I looked for a band gap of 0.99 eV, within 0.10 eV, among 10 crystals that contain bismuth. Each candidate was calculated in turn, using LDA in VASP. The table lists the mean nearest-neighbour distance of every candidate. These values come from earlier calculations.

```
candidate,mean nearest-neighbour distance (Å)
GaBiO3 (R3c),2.002
YScPt2Bi2 (P-4m2),2.804
TaPb2BiO6 (I4/m),2.132
Ti2Bi2O7 (Fd-3m),2.028
GeBi4Te7 (P-3m1),3.043
LaAl2BiO6 (R32),1.993
Ta2Nb2Bi3As (C2),2.710
MgHfBi2 (R-3m),2.954
ScAlBi2O6 (R3),2.004
NaLi2Bi (Heusler),2.944
```

For crystals that contain bismuth, earlier results show a clear trend. A larger mean nearest-neighbour distance usually means a smaller band gap. So I picked candidates with that in mind. The first candidate was GaBiO3. Its band gap came out at 3.01 eV. The value was too high, so the next candidate needed a larger mean nearest-neighbour distance. Ta2Nb2Bi3As has 2.710 Å. Its result was 0.00 eV. The value was too low, so the next candidate needed a smaller mean nearest-neighbour distance. TaPb2BiO6 has 2.132 Å. Its result was 1.15 eV. I stopped the search after three runs. We were aiming at 0.99 eV, and the crystal did not turn up. From the results and the search rule, its mean nearest-neighbour distance should be between 2.132 Å and 2.710 Å. There is no untried candidate in that range. The nearest result was for TaPb2BiO6, at 1.15 eV.